This section looks for the thickness of a film with (11-20) faces at which the surface energy of MgGeN2 (P3m1) comes to 1.202 J/m² (to within 0.001 J/m²). The calculations use PBEsol in Quantum ESPRESSO 7.5. A run may be requested at 4.8, 6.4, 8 and 9.6 Å, but not at any other setting.

A first calculation at 4.8 Å yields 1.382 J/m².

With the first setting already at the limit of the range and its result too high, every remaining candidate lies on one side. Next in line is 8 Å, with a result of 1.202 J/m². The value lies inside the tolerance, so the search finishes with two runs.